We want to find, among 11 crystals that contain cobalt, one with a density of 8.9 g/cm³, give or take 0.2 g/cm³. Candidates are calculated one after another with PBEsol in VASP 6.6.1. The mean atomic mass of all candidates is already available, as shown in the following table.

| candidate | structure | mean atomic mass (u) |
|---|---|---|
| MgCd2CoO4 | Cm | 46.5 |
| Co6NiRu | Pm | 64.2 |
| BeFeCo2 | Heusler | 45.7 |
| MgCoO2 | P3m1 | 28.8 |
| MnCoSn2O6 | R3 | 44.7 |
| FeCo | I4_1/amd | 57.4 |
| MnAl5Co2AuPt | Pm | 70.0 |
| Co7Rh | Amm2 | 64.4 |
| Fe5Co3Pd2 | P4/mmm | 66.9 |
| CoRu3 | R-3m | 90.5 |
| Zr6AlCoSb | P-62c | 83.9 |

Earlier results for crystals that contain cobalt show that those with a higher mean atomic mass mostly have a higher density, which guides the choice.

For Co6NiRu, the first candidate, the calculated density is 9.9 g/cm³. The result is too high. Choosing a lower mean atomic mass, we take FeCo, whose mean atomic mass is 57.4 u, and get 8.8 g/cm³. This is the crystal in question, found after two runs.